Which of 12 crystals that contain lithium reaches a bulk modulus of 97.41 GPa within 4.00 GPa? We answer this by calculating each candidate in turn with LDA in SIESTA.

The following table collects the mean nearest-neighbour distance of the candidates, taken from earlier calculations.

```
candidate,structure,mean nearest-neighbour distance (Å)
Li2CuGe,F-43m,2.5256
Na2LiSb,P6_3mc,2.8744
LiGa2Ir,Heusler,2.5932
LiNbO3,R3c,1.9153
Li2CdGe,Heusler,2.7025
LiAu,CsCl type,2.6182
Li2AlPt,F-43m,2.5729
RbLiSe,P4/nmm,2.8557
LiCu3O2,R-3m,1.7819
NaLi2Sb,P6_3mc,2.8113
Li2InPb,Heusler,2.9304
LiBiO3,R3c,2.0140
```

The search draws on earlier results for crystals that contain lithium, in which the bulk modulus is mostly lower where the mean nearest-neighbour distance is larger.

1. For LiCu3O2, the first candidate, we obtain a bulk modulus of 115.53 GPa.
2. The result exceeds the target. We therefore pick LiNbO3, whose mean nearest-neighbour distance is larger at 1.9153 Å, and obtain 127.18 GPa.
3. The result for LiNbO3 moves away from the target, against the rule of thumb, so the mean nearest-neighbour distance is not all that counts. The search goes on. Since the value lies above the target, we choose a larger mean nearest-neighbour distance and calculate LiBiO3 (2.0140 Å), which gives 95.92 GPa.

This crystal is the one the search looks for, so it ends here.